### Locating a required density among crystals of space group P6_3/mmc

From a set of 9 crystals of space group P6_3/mmc, a crystal with a density of 4.04 g/cm³, within 0.10 g/cm³, is to be found. For this, LDA calculations in VASP are carried out on one candidate after another.

The candidates are listed below together with their mean atomic mass, which is known in advance.

```
candidate  mean atomic mass (u)
SrCuSi                    59.75
GaS                       50.89
GaO                       42.86
NaF                       20.99
Sc                        44.96
Li                         6.94
Sr                        87.62
GaSe                      74.35
Sb                       121.76
```

In earlier results for crystals of space group P6_3/mmc, the densities and mean atomic masses mostly rise together: a higher mean atomic mass goes with a higher density. The search draws on this.

1. Beginning with SrCuSi, the calculation yields a density of 4.65 g/cm³.
2. To bring the result down, a candidate with a lower mean atomic mass is needed. The next calculation is for GaS, with a mean atomic mass of 50.89 u, and gives 4.09 g/cm³.

This crystal is therefore the one sought, and the search ends here.